Among 9 crystals of space group Fm-3m, we look for one with a maximum zone-centre phonon frequency without LO shift of 172.99 cm⁻¹, within 20.00 cm⁻¹, calculating each candidate separately with PBEsol in GPAW 26.7.0.

Earlier calculations give the volume per atom for every candidate, as shown in the table.

| candidate | volume per atom (Å³) |
|---|---|
| Cs2TeI6 | 43.495 |
| K2TeCl6 | 28.000 |
| RbLi2BiI6 | 51.737 |
| Na3As | 22.291 |
| TiSnPb2O6 | 12.752 |
| Rb2VF6 | 17.114 |
| V3Fe | 12.041 |
| Li3Pb | 18.239 |
| K2CuBiCl6 | 26.975 |

Earlier results for crystals of space group Fm-3m show that those with a larger volume per atom mostly have a lower maximum zone-centre phonon frequency without LO shift. This guides the choice of candidates.

The first candidate is Li3Pb, and its maximum zone-centre phonon frequency without LO shift comes out as 343.29 cm⁻¹. Too high. A larger volume per atom should help, so K2CuBiCl6 (26.975 Å³) comes next and yields 290.30 cm⁻¹. A linear estimate based on the last two results points to a volume per atom of about 46.315 Å³, and Cs2TeI6, the nearest remaining candidate at 43.495 Å³, yields 162.69 cm⁻¹. This crystal meets the target within the tolerance, which ends the search after three runs.